Which of 13 crystals that contain phosphorus has a density of states near the Fermi level of 0.13 states/eV per atom, within 0.02 states/eV per atom? The density of states near the Fermi level is calculated for one candidate at a time, with rVV10 in VASP. The table below lists the mean nearest-neighbour distance of every candidate, taken from earlier calculations.

| candidate | structure | mean nearest-neighbour distance (Å) |
|---|---|---|
| VCrP2 | Imm2 | 2.37 |
| Ga2PN | P-6m2 | 2.13 |
| WP | WC type | 2.49 |
| TaReMoP3 | Amm2 | 2.49 |
| HfVP2 | Imm2 | 2.49 |
| VMoP2 | Imm2 | 2.44 |
| TaWMoP3 | Amm2 | 2.50 |
| AlBP2 | P3m1 | 2.13 |
| Au2Bi2PNCl2 | R3m | 2.51 |
| InAgPCl | P-6m2 | 2.70 |
| AlAs2P | P-3m1 | 2.45 |
| Ga2PN | P3m1 | 2.10 |
| RuPBr | P-6m2 | 2.57 |

The choice is guided by earlier results for crystals that contain phosphorus, which show that those with a larger mean nearest-neighbour distance mostly have a higher density of states near the Fermi level.

The calculation for Ga2PN (P3m1), the first candidate, yields 0.09 states/eV per atom. This is too low, so a crystal with a larger mean nearest-neighbour distance is chosen next: Ga2PN (P-6m2), with a mean nearest-neighbour distance of 2.13 Å. It gives 0.12 states/eV per atom. This crystal is therefore the one that was sought, and the search ends here.